The aim of this search is to find the biaxial strain in the (0001) plane at which the minimum direct gap of Ga3InSe3S (P3m1) reaches 0.623 eV, within 0.040 eV. The question is answered with PBE+D3(BJ) calculations in VASP. The calculations are possible at the settings -2, -1, 0, +1 and +2 % and at no others.

As a starting point, a run at 0 % yields 0.715 eV. The result so far is too high, but with only one point the direction of change is not yet known. A second run at +2 % gives 0.346 eV.

Since the results at 0 % and +2 % bracket the target, a setting between them, +1 %, is tried next and gives 0.518 eV. Between the neighbouring settings 0 % and +1 %, the result passes through the target of 0.623 eV, but neither setting itself lies within the tolerance. A straight line between their results suggests the target would be reached at about +0.5 %. The closest actual result is that of 0 %, namely 0.715 eV.